Calculations with HSE03 in VASP 6.6.1 are used to find which of 15 crystals of three elements has a band gap of 1.5 eV, within 0.2 eV. They are made for one candidate at a time. The crystal structures had been relaxed beforehand with another method, PBE. What we know in advance is the mean atomic mass of each candidate, shown in the table below.

| candidate | mean atomic mass (u) |
|---|---|
| MnSO4 (Cmcm) | 25 |
| In3Sb2As (I-4m2) | 110 |
| Al2AsP (R3m) | 40 |
| Li2SiO3 (Cmc2_1) | 15 |
| ScAl3N4 (Pm-3m) | 23 |
| TiSi3O8 (C2) | 22 |
| ZnCdTe2 (P3m1) | 108 |
| Zn2TeSe (P-4m2) | 84 |
| InPS4 (I-4) | 46 |
| KAuBr2 (P-3m1) | 99 |
| LiNbO3 (R-3) | 30 |
| ScAuSn (half-Heusler) | 120 |
| LaAuO2 (R-3m) | 92 |
| TiGeO4 (Pnc2) | 31 |
| GaAlSb2 (Pmn2_1) | 85 |

Earlier results for crystals of three elements show that those with a higher mean atomic mass mostly have a smaller band gap. This guides the choice of the next candidate. For Al2AsP, the first candidate, the calculation gives a band gap of 1.9 eV. Since the value is too high, the next candidate is InPS4, with a higher mean atomic mass of 46 u. Its result is 3.2 eV. With InPS4 the value moved the wrong way. The mean atomic mass guides the search, but it does not decide everything, and we carry on. Since the value is too high, the next candidate is Zn2TeSe, with a higher mean atomic mass of 84 u. Its result is 1.6 eV. This crystal is therefore the one we were looking for.